At which biaxial strain in the (001) plane does the strain normal to the plane of ZnIn2Te4 (I-4) hit -0.610 %, within 0.100 %? We find out by running LDA calculations in VASP. The choice is restricted to the settings we can actually run, which are -1, -0.5, +0.5 and +1 %.

Our first run is at +1 %. It comes out at -1.070 %. So far the result is too low. We know that a crystal that is stretched in a plane usually gets thinner across it, so that points to -0.5 % as the next setting. It gives 0.498 %. The straight line through the two most recent runs hits the target around +0.56 %. At +0.5 %, the nearest available setting, we get -0.541 %. That result is within the tolerance, which wraps up the search after three runs.